Search for the share of O replaced by C that brings the density of states near the Fermi level of IrO2 (rutile) to 0.309 states/eV per atom, within 0.005 states/eV per atom, using HSE06 calculations in the unnamed code. Calculations are limited to the settings 0, 3.12, 6.25 and 12.5 %.

Began at 12.5 % and got 0.262 states/eV per atom.

A value below the target at the end of the range leaves only one direction open. The run with 6.25 % comes next and gives 0.311 states/eV per atom.

This is close enough to 0.309 states/eV per atom, so the search ends here, after two runs.